Goal: one of 11 crystals that contain sulfur with a minimum direct gap of 1.1 eV, within 0.1 eV. Candidates are calculated singly with WC in PySCF. For the structures, I used the result of a relaxation with PBEsol done before these runs. The table below lists the mean atomic mass of each candidate, which is already known.

```
candidate	mean atomic mass (u)
Lu8Te3SO8 (P4/mmm)	97.13
Cs2HfS3 (P2_1/m)	90.08
La8Te3SO8 (P4/mmm)	82.71
ZnS (wurtzite)	48.72
Tl3AsS3 (R3m)	112.03
CdZnS2 (P-4m2)	60.48
Cd2SeS (P-4m2)	83.96
BaS3 (P-42_1m)	58.38
Zn2SeS (P3m1)	60.45
BaSO3 (P2_1/m)	43.48
CdS (wurtzite)	72.23
```

In earlier results for crystals that contain sulfur, the minimum direct gap mostly went down when the mean atomic mass went up. This guides the search.

I start with La8Te3SO8, which gives 1.9 eV. Above the target. A crystal with a higher mean atomic mass comes next, Cs2HfS3 with 90.08 u, giving 1.4 eV. The straight line through the last two results crosses the target at a mean atomic mass near 94.50 u. The nearest candidate still open is Lu8Te3SO8, with 97.13 u, and its result is 1.1 eV. This is the crystal I was looking for, so the search ends here.